The mean nearest-neighbour distance of Al6CuRu2 (C2/m) was to be brought to 2.590 Å, within 0.003 Å, by choice of the pressure. The runs used PBE in VASP. The set of settings was fixed in advance at 0, 2.5, 5 and 10 GPa, so runs could be made at these values only.

At 0 GPa, the first run gave 2.603 Å. The result up to this point was too high, and pressure usually brings the atoms closer together. The search therefore went on with 5 GPa, which gave 2.575 Å. A straight line through the last two runs reached the target at about 2.3 GPa. The nearest setting available, 2.5 GPa, gave 2.589 Å. This was within the tolerance, and the search ended after three runs.

The runs were made in the following order.

```
pressure (GPa),mean nearest-neighbour distance (Å)
0,2.603
5,2.575
2.5,2.589
```